SevenNet-l3i5+D3(BJ) calculations in SevenNet, one candidate at a time, are used to find which of 11 crystals that contain tin reaches an elastic constant C11 of 121.7 GPa within 8.0 GPa. Each candidate's formation energy, taken from earlier calculations, is listed in the table.

<table>
<tr><th>candidate</th><th>formation energy (eV/atom)</th></tr>
<tr><td>Ba2ZrSnO6 (P4/mmm)</td><td>-2.8312</td></tr>
<tr><td>Zn4SiSnO8 (I-4)</td><td>-1.7200</td></tr>
<tr><td>Pt2SnS6 (P-31m)</td><td>-0.4672</td></tr>
<tr><td>ZnSnSe2 (R3m)</td><td>-0.3801</td></tr>
<tr><td>ZnSnO3 (R3m)</td><td>-1.4550</td></tr>
<tr><td>Zn2GeSnO6 (R3)</td><td>-1.5809</td></tr>
<tr><td>HfSi2SnO8 (I-4m2)</td><td>-2.7103</td></tr>
<tr><td>HfZn2SnO6 (R3)</td><td>-2.1481</td></tr>
<tr><td>Cu2GeSnO6 (R3)</td><td>-1.1386</td></tr>
<tr><td>Mg2GeSnO6 (R3)</td><td>-2.1697</td></tr>
<tr><td>Cd2GeSnO6 (R3)</td><td>-1.4565</td></tr>
</table>

For crystals that contain tin, earlier results link a higher formation energy mostly to a lower elastic constant C11. This guides the selection.

The calculation begins with Cd2GeSnO6 and yields 309.9 GPa. This is too high, so a crystal with a higher formation energy follows: ZnSnSe2 (-0.3801 eV/atom), giving 58.4 GPa. From a straight line through the last two points, the target lies at a formation energy near -0.6510 eV/atom. We calculate Pt2SnS6 (-0.4672 eV/atom) and obtain 127.2 GPa. This is the crystal sought, found after three runs.